The question addressed here is which of 13 crystals of space group P4/mmm that contain cobalt has a formation energy of -0.487 eV/atom, within 0.030 eV/atom. The formation energy is calculated for one candidate at a time with PBEsol in VASP.

The mean atomic mass of each candidate is already known and is listed in the following table.

| candidate | mean atomic mass (u) |
|---|---|
| CaCoCO2 | 28.6 |
| CoNi6Pd | 64.7 |
| Mn2CoNi | 56.9 |
| AlCo5Si4 | 43.4 |
| La2Ga8Co | 81.3 |
| FeCo7 | 58.5 |
| Zn2Co6SeC | 57.5 |
| FeCoNi2 | 58.0 |
| Co2PdRuSi8 | 45.8 |
| Fe2CoPd5 | 87.8 |
| FeCo2Pt | 92.2 |
| KScCo2O6 | 29.8 |
| Fe2Co5Ni2Si | 55.2 |

Earlier results for crystals of space group P4/mmm that contain cobalt show that those with a higher mean atomic mass mostly have a higher formation energy, and this tendency guides the choice of candidates.

The first calculation concerns FeCo7 and yields a formation energy of 0.023 eV/atom.

The value lies above the target. The next candidate is therefore AlCo5Si4, with a lower mean atomic mass of 43.4 u, and its calculation yields -0.583 eV/atom.

According to a straight line through the two most recent results, the target corresponds to a mean atomic mass of about 45.8 u. The candidate closest to this value is Co2PdRuSi8, with 45.8 u, and it produces -0.476 eV/atom.

This crystal is therefore the one sought, and the search concludes.